I sought the pressure at which the band gap of Sr3BiAs (Pm-3m) reaches 0.210 eV within 0.010 eV, using r2SCAN calculations in the unnamed code. Calculations can be carried out only at the following settings: 0, 1.5, 3 and 4.5 GPa.

I began at 4.5 GPa and obtained 0.440 eV. Starting from an extreme setting gave a value that was too high. With every remaining setting on one side, 3 GPa was tried next, and the result was 0.375 eV.

From a linear estimate through the last two points, the target should lie at roughly −0.8 GPa. I chose 0 GPa as the nearest available setting, which gave 0.214 eV. With this value inside the tolerance, I stopped the search after three runs in total.